Looking through crystals that contain iodine for the right Debye temperature

I went looking among 8 crystals that contain iodine for one with a Debye temperature of 195 K (tolerance 3 K), running MACE 0.3.16 with MACE-MPA-0 on one candidate after another. For each candidate, the volume per atom is known from calculations done before:

| candidate | structure | volume per atom (Å³) |
|---|---|---|
| CaCdAsI | Pmm2 | 38.44 |
| CaZrPI | R3m | 25.18 |
| CsCaI3 | Cmcm | 46.06 |
| Cs2AuBiI6 | P4/mmm | 47.24 |
| LiI | rock salt | 27.70 |
| Na2AgI3 | P-3m1 | 32.77 |
| BaLi4Se2I2 | P4/mmm | 30.81 |
| MgScSe2I | I-4m2 | 30.29 |

I chose with one rule in mind: for crystals that contain iodine, earlier results show the volume per atom and the Debye temperature mostly move in opposite directions, so a larger volume per atom points to a lower Debye temperature.

First up was Na2AgI3, at 136 K. As the last result was too low, the search moved to a smaller volume per atom and took CaZrPI (25.18 Å³), giving 258 K. A linear estimate from the two latest results gives a volume per atom near 29.10 Å³. I picked MgScSe2I, whose volume per atom of 30.29 Å³ is closest, and found 195 K. That makes this the crystal I was after, matching 195 K closely enough.